For ScAl3N4 (Pm-3m), the minimum direct gap is to be brought to 1.892 eV, within 0.010 eV, by choice of strain along [110] under uniaxial stress. Each run is a calculation with PBE in ABINIT. The set of settings for which results can be obtained is limited to 0, +1, +2 and +3 %.

The first run, at 0 %, gives 2.115 eV.

The first run used a setting at one end of the range, and its value was too high. Only settings on one side remain, so the next run uses +1 %. It gives 2.062 eV.

The last step went the right way but not far enough, so the next run is at +3 %, further on. It gives 1.886 eV.

The tolerance is met, so no further run is needed.

Interpolation places exactly 1.892 eV at roughly +2.93 %.